This search goes through 12 zinc-doped crystals to find a substitution energy of 1.72 eV, within 0.06 eV. One candidate is calculated at a time, using SevenNet-0+D3(BJ) in SevenNet.

For each candidate, the distance to the site's neighbours is already known from previous calculations. The table lists these values.

| candidate | crystal structure | defect | mean distance to neighbours (Å) |
|---|---|---|---|
| Ga4TeSe3 | P3m1 | Zn-doped, cell of 32 atoms | 2.5771 |
| GaInSe2 | P-6m2 | Zn-doped, cell of 32 atoms | 2.5067 |
| Ga5InP6 | Pmm2 | Zn-doped, cell of 24 atoms | 2.3603 |
| Al3Ga2InN6 | P3m1 | Zn-doped, cell of 36 atoms | 2.0639 |
| Ga2InP3 | P3m1 | Zn-doped, cell of 24 atoms | 2.3727 |
| Al5GaAs6 | P3m1 | Zn-doped, cell of 36 atoms | 2.4671 |
| MgCd5TeSe5 | Cm | Zn-doped, cell of 36 atoms | 2.4883 |
| GaAgSe2 | I-42d | Zn-doped, cell of 40 atoms | 2.4449 |
| Al4As3P | P-43m | Zn-doped, cell of 32 atoms | 2.4425 |
| Al2CdS4 | I-4 | Zn-doped, cell of 35 atoms | 2.3333 |
| GaInAs2 | Amm2 | Zn-doped, cell of 32 atoms | 2.4654 |
| Ga3InSe4 | P3m1 | Zn-doped, cell of 32 atoms | 2.4682 |

For zinc-doped crystals, earlier results show that the substitution energy is mostly lower where the distance to the site's neighbours is larger. This helps in choosing which candidate to try.

The search starts with Zn-doped Ga5InP6, which gives 0.56 eV. Since the value is too low, Zn-doped Al2CdS4 is chosen next for its smaller distance to the site's neighbours, 2.3333 Å. It gives 1.76 eV. That matches the target of 1.72 eV, so this is the crystal sought. The search stops here.